**Tuning the density of La2TaNbO8 (C2) by share of La replaced by Y**

Calculations with PBEsol in Quantum ESPRESSO were used to determine at which share of La replaced by Y the density of La2TaNbO8 (C2) came to 6.82 g/cm³, within 0.02 g/cm³. Runs could be performed only at 0, 25, 50, 75 and 100 %.

The first run, at 0 %, gave 6.97 g/cm³.

Since the first run was at the limit of the range and gave too high a value, every remaining candidate lay on one side of it. The following run used 50 % and returned 6.82 g/cm³. The result lay within the tolerance of the target, so the search for 6.82 g/cm³ was complete after two runs.